At which pressure does the lattice parameter c of LuYAl2O6 (P4/mmm) come to 7.3433 Å, within 0.0080 Å? This was answered with PBE calculations in CP2K. Runs were possible only at 0, 4, 8 and 16 GPa.

A first calculation at 0 GPa returned 7.3949 Å.

It is known that pressure usually shortens the lattice parameters. Because the current value was too high, 4 GPa was chosen next. It gave 7.3485 Å.

As this lay within the tolerance, the search stopped here, having used two runs.